### Screening of crystals of space group R3m that contain carbon by mean nearest-neighbour distance

The mean nearest-neighbour distance was to come to 2.46 Å, within 0.02 Å, for one of 15 crystals of space group R3m that contain carbon. The candidates were calculated singly with rev-vdW-DF2 in VASP 6.6.1.

The mean atomic mass of each candidate was already known and is listed below.

```
candidate,mean atomic mass (u)
NbSiSnC,63
SnPbSeC,104
Nb2GaC,67
SiSn2C,69
Zr2Si3Sn2C3,54
Si6GeC7,23
HfSi4Ge2C3,47
HfSiSnC,84
GePbSeC,93
Nb2Si3GeC4,39
Si7GeC6,24
Al4GeC2,29
Si2C3,18
Si3SnC6,28
Ti2Si3C5,24
```

The candidates were ordered using earlier results for crystals of space group R3m that contain carbon: in those, a higher mean atomic mass mostly meant a larger mean nearest-neighbour distance.

The calculation for Si2C3, taken first, gave 1.74 Å.

The value was below the target. A higher mean atomic mass was needed, and SnPbSeC, at 104 u, gave 2.47 Å.

This was the crystal that was sought, and the search stopped after two runs.